Biaxial strain in the (001) plane and the minimum direct gap of AlAs (zinc blende)

This section determines the biaxial strain in the (001) plane at which the minimum direct gap of AlAs (zinc blende) reaches 3.40 eV, within 0.01 eV. The question is answered by calculations with PBE0@PBE in GPAW. The crystal structures used in these calculations had previously been relaxed with PBE. The set of permitted settings comprises -4.5, -3, -1.5 and 0 % and nothing beyond these.

The first run, at -1.5 %, gives 3.28 eV. The value falls short of the target, but one run gives no indication of the direction to take. A second run at -3 % gives 3.35 eV. A linear estimate based on the last two results places the target near -4.1 %. The run is therefore made at -4.5 %, the closest available setting, and yields 3.41 eV. The target of 3.40 eV is met at -4.5 %, where the result is 3.41 eV. In all, three runs were made.